## Share of P replaced by As required for a target formation energy in CdGeP2 (I-42d)

This record addresses the following question: at which share of P replaced by As does the formation energy of CdGeP2 (I-42d) reach −0.1506 eV/atom, within 0.0005 eV/atom? The answer is determined by calculations with PET-MAD-S 1.6 in UPET. Calculations are available only at the following settings: 0, 25, 50, 75 and 100 %.

Starting at 75 %, the value obtained is −0.1498 eV/atom. The result lies above the target. To establish the direction, a second calculation is performed at 25 %, which yields −0.1599 eV/atom.

Between 25 % and 75 % the result passes the target. The intermediate setting 50 % is therefore tried, giving −0.1521 eV/atom. Between the adjacent settings 50 % and 75 % the result passes −0.1506 eV/atom, but neither setting gives a value within the tolerance. The best available is 75 %, which gives −0.1498 eV/atom. Interpolating linearly between the two suggests that the target would be reached near 66 %.